The aim is to identify, among 14 crystals of space group P422, one with a volume per atom of 18.21 Å³ (within 0.80 Å³), calculating candidates one after another with PBEsol in VASP 6.6.1. Each candidate's mean atomic mass, known before the search, is shown below.

```
candidate,mean atomic mass (u)
TaNbTe8,129.5
CsK3Ag4F12,45.5
CoCuW8Si2,137.4
HfTi2VO8,37.8
TiWTe8,125.3
Zn2Al8NiCu,39.1
TaNbI8,128.9
ZrHfTa2S8,74.0
HfTi2GeO8,39.6
ZrHfGe2S8,56.0
Al8CoCu2Rh,42.1
ZrHfSi2S8,48.5
TiAl8NiCu2,37.5
Nb8Ni2SiSb,84.2
```

In earlier results for crystals of space group P422, a higher mean atomic mass usually came with a larger volume per atom. Candidates were selected with this in mind.

1. The first candidate is HfTi2VO8, with a calculated volume per atom of 9.68 Å³.
2. Since the value is below the target, the next choice is ZrHfTa2S8, whose mean atomic mass is higher at 74.0 u. The result is 19.10 Å³.
3. As the value is above the target, ZrHfGe2S8 is chosen next for its lower mean atomic mass of 56.0 u, and it gives 18.65 Å³.

Hence this crystal is the one being looked for, and no further candidates need to be examined.